# Crystals that contain arsenic: identification of a crystal with a target maximum zone-centre phonon frequency without LO shift

The task is to find which of 12 crystals that contain arsenic has a maximum zone-centre phonon frequency without LO shift of 192.6 cm⁻¹, within 10.0 cm⁻¹. The maximum zone-centre phonon frequency without LO shift is calculated for one candidate at a time with MACE-MPA-0 in MACE. For all candidates the mean atomic mass is available in advance:

| candidate | mean atomic mass (u) |
|---|---|
| In4Sb2AsP (Cm) | 101 |
| Sr2TlAsCl2 (P-6m2) | 88 |
| AlGa5As6 (C222) | 69 |
| CdHgAsCl (P3m1) | 106 |
| VMnAsP (P3m1) | 53 |
| Al2GaAsN2 (Imm2) | 38 |
| Ga5InAs4P2 (R3) | 69 |
| Mg4CuAs3 (P-6m2) | 48 |
| Mg4As2Se (P4/mmm) | 47 |
| GaIn5SbAs5 (Cm) | 95 |
| InAs3Se2O4 (Amm2) | 56 |
| Al4In2As3N3 (Cm) | 50 |

Among crystals that contain arsenic, a higher mean atomic mass has mostly been found together with a lower maximum zone-centre phonon frequency without LO shift in earlier results. This trend is used to select candidates.

1. First run: InAs3Se2O4, with a maximum zone-centre phonon frequency without LO shift of 562.3 cm⁻¹.
2. Too high. Moving to a higher mean atomic mass, the next run is CdHgAsCl (mean atomic mass 106 u), with a result of 194.8 cm⁻¹.

The result matches the target, which identifies this crystal as the one sought and ends the search.